**Identification of a crystal with a specified band gap among crystals that contain phosphorus**

The objective was a band gap of 0.35 eV, within 0.06 eV, from one of 15 crystals that contain phosphorus. Candidates were calculated one after another in ABINIT with G0W0@PBE. Structural relaxation had been done separately, with PBEsol.

The mean atomic mass of each candidate was already known and is listed below.

| candidate | structure | mean atomic mass (u) |
|---|---|---|
| AlB2PN2 | P3m1 | 17.93 |
| B3Sb2P | P3m1 | 51.15 |
| Al2InAsP2 | P3m1 | 50.94 |
| AlBPN | P3m1 | 20.69 |
| Al2GaSbP2 | P3m1 | 51.23 |
| RbCaInP2 | P-4m2 | 60.46 |
| GaBP2 | P3m1 | 35.62 |
| GaP | wurtzite | 50.35 |
| AlInP2 | P-4m2 | 50.94 |
| BPO4 | I-4 | 17.63 |
| CsNa2P | Heusler | 52.47 |
| OsAsP | P2/m | 98.71 |
| LiZnP | half-Heusler | 34.43 |
| RbAu3PI | P3m1 | 139.04 |
| K4PCl | P-6m2 | 37.14 |

The candidates were ordered using a trend found in earlier results for crystals that contain phosphorus: those with a higher mean atomic mass mostly had a smaller band gap. The search started with AlBPN, which gave 2.12 eV. To bring the value down, a higher mean atomic mass was needed. GaP, at 50.35 u, was calculated and returned 2.04 eV. Too high. The next candidate, RbCaInP2, had a higher mean atomic mass (60.46 u) and gave 1.61 eV. A straight-line estimate through the two latest results pointed to a mean atomic mass near 90.08 u. Among the candidates left, OsAsP (98.71 u) was closest. Its result was 0.85 eV. The value was above the target. RbAu3PI followed, with a higher mean atomic mass of 139.04 u, and yielded 0.31 eV. This crystal fulfilled the target, 0.35 eV, and the search ended after five runs.